At which biaxial strain in the (0001) plane does the strain normal to the plane of Ag (hcp) reach 1.202 %, within 0.100 %? Calculations with PBE in CP2K 2026.2 answer this question. At present, runs can be set up at -1.5, -0.75, +0.75 and +1.5 % only.

The first run, at +1.5 %, gives −1.174 %. It is known that a crystal that is stretched in a plane usually gets thinner across it. As the current value is too low, the next setting is −0.75 %, and it gives 0.620 %. Drawing a straight line through the last two results puts the target near −1.48 %, so the next run is at −1.5 %. It gives 1.222 %. The target of 1.202 % is met within the tolerance, and no further runs are needed.